## Setting the band gap of HfSiC2 (R3m) by variation of biaxial strain in the (0001) plane

Using PBEsol in VASP, runs on HfSiC2 (R3m) are made at several values of biaxial strain in the (0001) plane until the band gap comes to 0.791 eV, within 0.010 eV. No settings other than -3, -1.5, 0, +1.5 and +3 % could be computed in this series.

At 0 %, the result was 0.847 eV. As the value is too high and the direction is not yet known, a second point was calculated at +1.5 %. The result was 0.917 eV.

A linear estimate from the last two results places the target near −1.2 %. The run at −1.5 %, the closest setting available, gave 0.785 eV. The result agrees with the target of 0.791 eV within the tolerance, so no further runs are needed. The search took three runs.